The aim is to find, among 13 point defects in crystals that contain rhenium, one with a defect formation energy of 8.081 eV to within 0.200 eV. Each candidate was calculated in turn with PBEsol in VASP 6.6.1.

From earlier calculations, the candidates have the following maximum shifts of a host atom:

| candidate | crystal structure | defect | max. shift of a host atom (Å) |
|---|---|---|---|
| AlRe2B2 | Cmmm | Al vacancy, cell of 24 atoms | 0.10 |
| Re2W | P-3m1 | H interstitial, cell of 25 atoms | 0.04 |
| KReO4 | I4_1/a | O vacancy, cell of 23 atoms | 0.35 |
| ReTcO6 | P4/mmm | O vacancy (next to 2 Re), cell of 31 atoms | 0.16 |
| ReMoS4 | – | S vacancy (next to 2 Mo and 1 Re), sheet, cell of 35 atoms | 0.28 |
| Ti5Re24 | I-43m | Ti vacancy (next to 15 Re and 1 Ti), cell of 28 atoms | 0.13 |
| Re2N | P6_3/mmc | N interstitial, cell of 25 atoms | 0.15 |
| NbReSi | P-62m | Si vacancy (6-fold site), cell of 26 atoms | 0.10 |
| Hf9Re4O3 | P6_3/mmc | Re interstitial, cell of 33 atoms | 0.11 |
| Re3MoTe4S4 | R3m | S vacancy (next to 3 Re), cell of 23 atoms | 0.04 |
| ReB2 | P6_3/mmc | B vacancy, cell of 53 atoms | 0.05 |
| Re7B3 | P6_3mc | Re interstitial, cell of 41 atoms | 2.25 |
| Ru3Re | P6_3/mmc | Re-on-Ru antisite, cell of 24 atoms | 0.01 |

The choice is guided by earlier results for point defects in crystals that contain rhenium: in these, a larger maximum shift of a host atom usually comes with a higher defect formation energy.

First up is the S vacancy in Re3MoTe4S4: its defect formation energy comes out at 4.016 eV. Since the value falls short, we chose the S vacancy in ReMoS4, with a larger maximum shift of a host atom of 0.28 Å, and obtained 1.300 eV. For the S vacancy in ReMoS4 the value went the wrong way despite the rule of thumb, which shows that the maximum shift of a host atom does not decide everything. We carried on. Since the value falls short, we chose the Re interstitial in Re7B3, with a larger maximum shift of a host atom of 2.25 Å, and obtained 8.004 eV. This meets the target of 8.081 eV, so it is the crystal in question.